The strain along [11-20] under uniaxial stress at which Mg6ZnO7 (R-3m) reaches the wanted effective hole mass

The question was at which strain along [11-20] under uniaxial stress the effective hole mass of Mg6ZnO7 (R-3m) reaches 1.566 mₑ, to within 0.006 mₑ. I've tried to answer it with r2SCAN calculations in the unnamed plane-wave code. I should mention that I'm limited to -1, 0, +1 and +2 %, and runs at any other setting aren't possible.

To begin with I did a run at +1 % and got 1.654 mₑ. Since the result is above the target and one run says nothing about the direction, I ran a second calculation at 0 %, which came to 1.638 mₑ. That step went the right way but not far enough, so I went further, to -1 %, which gave 1.563 mₑ. That falls within the tolerance, so no further runs were needed.